### Th3B2C3 (P2/m): density against strain along [001] under uniaxial stress

Goal: the strain along [001] under uniaxial stress where Th3B2C3 (P2/m)'s density comes to 10.02 g/cm³, within 0.01 g/cm³. Calculations are done with PBEsol in the unnamed code. We can run the calculation at -2, -1, 0, +1 and +2 % only.

First run: 0 %. Result: 10.14 g/cm³.

The result is too high. Recall that stretching a crystal usually lowers its density. We therefore try +2 % and get 10.02 g/cm³. This is within the tolerance of the target value. We stop here after two runs.